# The band gap across crystals that contain lithium and a match to the target

To find which of 9 crystals that contain lithium has a band gap within 0.1 eV of 3.0 eV, I calculated the candidates in turn with PBE, using VASP. Here is the mean nearest-neighbour distance for each candidate, taken from earlier calculations:

| candidate | mean nearest-neighbour distance (Å) |
|---|---|
| Li4Ti2SiGeO10 (P-4m2) | 1.7968 |
| LiMg5 (P-62m) | 3.1250 |
| Li3ScMo2As2O14 (P-1) | 1.8026 |
| Li4SiCO6 (C2) | 1.6230 |
| NaLi2C3N3O3 (Cm) | 1.4583 |
| Na3Li4AgSe4 (P-43m) | 2.7710 |
| Li8RhO6 (P6_3cm) | 1.9353 |
| KLiH2O2 (Pm) | 1.4091 |
| NaLi3Ta2Nb2O12 (Cm) | 1.9145 |

The choice was guided by earlier results on crystals that contain lithium: those with a larger mean nearest-neighbour distance mostly have a smaller band gap. The first crystal I calculated was Na3Li4AgSe4, which gave 1.8 eV. That was too low. I tried Li8RhO6 next, with a mean nearest-neighbour distance of 1.9353 Å, which is smaller, and found 0.0 eV. Li8RhO6 went the wrong way, contrary to what I expected from its mean nearest-neighbour distance. So mean nearest-neighbour distance is only part of the picture, and I continued. As the last result was too low, the search moved to a smaller mean nearest-neighbour distance and took KLiH2O2 (1.4091 Å), giving 3.0 eV. So this one fits, and I did not need to look further.